**Crystals of three elements: identification of a crystal with a specified minimum direct gap**

Calculations with RS-DDH in VASP 6.6.1 were performed for one candidate at a time, to identify which of 14 crystals of three elements has a minimum direct gap of 3.65 eV within 0.20 eV. Structural relaxation was carried out beforehand with r2SCAN.

The mean atomic mass of each candidate, known beforehand, is listed below.

```json
[
  {"candidate": "Cd3TeS2 (I-4m2)", "mean atomic mass (u)": 88.16},
  {"candidate": "HfPbO3 (cubic perovskite)", "mean atomic mass (u)": 86.74},
  {"candidate": "PbTiO3 (cubic perovskite)", "mean atomic mass (u)": 60.61},
  {"candidate": "Mg3Zn2O5 (Immm)", "mean atomic mass (u)": 28.37},
  {"candidate": "LaTaO4 (Cmc2_1)", "mean atomic mass (u)": 63.98},
  {"candidate": "Mg3Cd2O5 (Immm)", "mean atomic mass (u)": 37.77},
  {"candidate": "Ba2ZrO4 (I4/mmm)", "mean atomic mass (u)": 61.41},
  {"candidate": "Ba3PdO4 (I4/mmm)", "mean atomic mass (u)": 72.80},
  {"candidate": "Ba3PtO4 (I4/mmm)", "mean atomic mass (u)": 83.88},
  {"candidate": "BaSrTe2 (R-3m)", "mean atomic mass (u)": 120.04},
  {"candidate": "PbZrO3 (cubic perovskite)", "mean atomic mass (u)": 69.28},
  {"candidate": "TaIrSi (half-Heusler)", "mean atomic mass (u)": 133.75},
  {"candidate": "ScTaO4 (Cmc2_1)", "mean atomic mass (u)": 48.32},
  {"candidate": "InAlN2 (Pmn2_1)", "mean atomic mass (u)": 42.45}
]
```

Earlier results for crystals of three elements show that those with a higher mean atomic mass mostly have a smaller minimum direct gap. This trend guided the choice of candidates.

The calculation for LaTaO4, taken first, yields 5.46 eV.

The result is too high. The next candidate, HfPbO3, has a higher mean atomic mass (86.74 u) and gives 3.60 eV.

This crystal meets the criterion, and the search stops here.